The question is which pressure brings the minimum direct gap of MgAl2SnO6 (R32) to 2.27 eV, within 0.01 eV. Each run uses r2SCAN in VASP 6.6.1. The search is limited to runs at 0, 4, 8 and 12 GPa.

Starting at 12 GPa gives 2.41 eV. The first run used the extreme setting and gave a value that is too high, so only settings on one side remain. The next is 8 GPa, which gives 2.36 eV.

A straight line through the last two runs reaches the target at about 0.8 GPa. The nearest available setting, 0 GPa, gives 2.25 eV. The target lies between the results at 0 GPa and 8 GPa, so 4 GPa is next. It gives 2.31 eV. The target of 2.27 eV lies between the results for 0 GPa and 4 GPa, the two neighbouring settings, and is matched by neither within tolerance, so no setting is found. 0 GPa is closest, with 2.25 eV. A linear estimate between them gives about 1.3 GPa.